Here, PBE calculations in GPAW locate the biaxial strain in the (0001) plane that gives Cd2HgSeS2 (P3m1) a mean nearest-neighbour distance of 2.589 Å to within 0.001 Å. Only the settings -0.8, 0, +0.8 and +1.6 % are available for this search.

Starting at 0 %, the calculation gives 2.596 Å. The current value is too high. It is known that stretching a crystal usually moves its atoms apart. This points the search to −0.8 %, and the run there gives 2.589 Å. This meets the target: −0.8 % gives 2.589 Å, after two runs.